# Finding a crystal with a given bulk modulus among crystals of four elements

The task: find one of 15 crystals of four elements whose bulk modulus is 60.4 GPa, within 10.0 GPa. We calculate candidates one by one with PBEsol in the unnamed code.

Here is the mean nearest-neighbour distance of each candidate, as known from earlier calculations.

```
candidate    structure  mean nearest-neighbour distance (Å)
TiAlCoCu          P4mm                               2.4948
Zn2AlCuS4        I-42m                               2.2820
Hf2TiCN2         P-3m1                               2.2110
ZrNb2CN2        I4/mmm                               2.1992
Li2Ga2Se3S          C2                               2.3651
Cu2GeSnO6           R3                               1.9541
ZnCd3HgSe5          Cm                               2.5589
ZnCdHgSe3         P3m1                               2.5424
TaWMo2P4          Pmm2                               2.4501
Ti3VAl2N2         P3m1                               2.2184
TaMo2SiC4         P3m1                               1.9870
ScGa4In3O12       C2/m                               1.9841
GaB2SbAs2         P3m1                               2.1429
YScIn2N4          R-3m                               2.3165
HfTaNbN3          I4mm                               2.1735
```

Earlier data on crystals of four elements show a trend. Those with a larger mean nearest-neighbour distance mostly have a lower bulk modulus. We let this trend guide the search.

The first candidate is ZrNb2CN2. Its bulk modulus comes out as 294.1 GPa. This is too high. So we pick a crystal with a larger mean nearest-neighbour distance: ZnCd3HgSe5, with 2.5589 Å. It gives 53.8 GPa. This crystal meets the target. No further calculation is needed.